Volume per atom of In5AsP4 (Imm2) as a function of strain along [010] under uniaxial stress

The task is to locate the strain along [010] under uniaxial stress for which the volume per atom of In5AsP4 (Imm2) equals 27.228 Å³, with a tolerance of 0.040 Å³. All runs use PBE in VASP 6.6.1. Because the runs were restricted to -3, -1.5, 0, +1.5 and +3 %, intermediate settings are not considered here.

The search begins at 0 %, where the result is 27.049 Å³. It is known that stretching a crystal usually gives it more volume. With the current value too low, the search therefore continues at +1.5 %, where the result is 27.235 Å³. The result is close enough to the target value of 27.228 Å³, so the search ends after two runs. From interpolation between the runs, a value of exactly 27.228 Å³ is expected at about +1.44 %.